We seek the share of As replaced by Sb at which AlInAsP (R3m) has a lattice parameter a of 4.131 Å, to within 0.009 Å. The lattice parameter a is calculated with PBE using the unnamed code. Consider only 0, 25, 50, 75 and 100 %, since runs at any other setting are not possible here.

The first run, at 75 %, gives 4.268 Å. The first value lies above the target. A second run at 100 % is needed to find the direction, and it yields 4.312 Å. The previous change went the wrong way. Going to the other side, at 50 %, gives 4.223 Å. Right direction, too small a step. At 0 % the calculation gives 4.134 Å. The value is accepted. In total, four runs were made.